For GaAs (zinc blende), we search for the pressure that brings the entropy at 298 K to 31.82 J/(K·mol of atoms), accepting any result within 0.06 J/(K·mol of atoms). All runs use PBEsol in Quantum ESPRESSO. Runs are available at 0, 2, 4 and 8 GPa and at no other settings.

The first run, at 0 GPa, gives 33.12 J/(K·mol of atoms). With the first run at a limit of the range and its value too high, the remaining choices all lie on one side. The run at 4 GPa yields 32.32 J/(K·mol of atoms). At 8 GPa, the available setting closest to the linear estimate of 6.5 GPa from the last two runs, the result is 31.84 J/(K·mol of atoms). That meets the target: at 8 GPa the result is 31.84 J/(K·mol of atoms), found after three runs.